Calculations with PBEsol in VASP are used to find the biaxial strain in the (0001) plane for which InGaZnO4 (R3m) attains a density of 6.23 g/cm³, to within 0.01 g/cm³. The settings considered here are restricted to -1, 0, +1 and +2 %.

At 0 %, a value of 6.36 g/cm³ is obtained.
It is known that stretching a crystal usually lowers its density. With the current value too high, the calculation was therefore repeated at +1 %, which yielded 6.29 g/cm³.
A linear estimate from the last two runs places the target near +1.9 %. The closest setting available is +2 %, and it yields 6.23 g/cm³.
With this value, the target of 6.23 g/cm³ is met within the tolerance, so the search was ended after three runs.